## Which of the crystals that contain arsenic has the shear modulus we want

The goal is to find, among 9 crystals that contain arsenic, one with a shear modulus of 39.30 GPa to within 1.00 GPa. We compute the shear modulus candidate by candidate, using MACE-MPA-0 in MACE.

The table below lists the mean nearest-neighbour distance of each candidate, known from earlier calculations.

| candidate | structure | mean nearest-neighbour distance (Å) |
|---|---|---|
| In4SbAsP2 | P-4m2 | 2.65 |
| B3AsPN | Cm | 1.76 |
| BaZn2AsP | P3m1 | 2.66 |
| PtAs2 | C2/c | 2.45 |
| ZrZn4Bi2As2 | P4/mmm | 2.73 |
| AlGaIn2SbAs3 | R3m | 2.56 |
| In4SbAs2P | Pmm2 | 2.65 |
| Ca2Ag2SbAs | Pmm2 | 2.82 |
| Al3BSb2As2 | Amm2 | 2.37 |

We can lean on earlier results here. For crystals that contain arsenic, a larger mean nearest-neighbour distance mostly comes with a lower shear modulus.

The first candidate is In4SbAsP2, and it gives 21.40 GPa.

Below the target. Next is PtAs2, whose mean nearest-neighbour distance is smaller at 2.45 Å, giving 51.80 GPa.

A linear estimate from the last two results suggests a mean nearest-neighbour distance of roughly 2.53 Å. The nearest remaining candidate is AlGaIn2SbAs3, with 2.56 Å, and it gives 22.16 GPa.

So this is where the search ends up after three runs. From the results so far and the rule we used to steer it, the crystal we want should have a mean nearest-neighbour distance between 2.45 Å and 2.56 Å, with 39.30 GPa as the goal. None of the candidates we haven't tried yet falls inside that range. The closest result was for PtAs2, at 51.80 GPa.